This entry determines, by calculations with PBE in Quantum ESPRESSO 7.5, the thickness of a film with (001) faces that brings the surface energy of HfO2 (P2_1/c) to 1.17 J/m² within 0.01 J/m². The settings open to calculation are restricted to 5.2, 7.9, 10.5 and 13.1 Å.

A first run at 10.5 Å gives 1.38 J/m². This is too high, and a single run cannot show which way to move, so a second run is made at 13.1 Å. It gives 1.43 J/m². The change moved away from the target, and 5.2 Å, in the opposite direction, is tried next, giving 1.17 J/m². The result meets the target within the tolerance, and the search stops here, after three runs.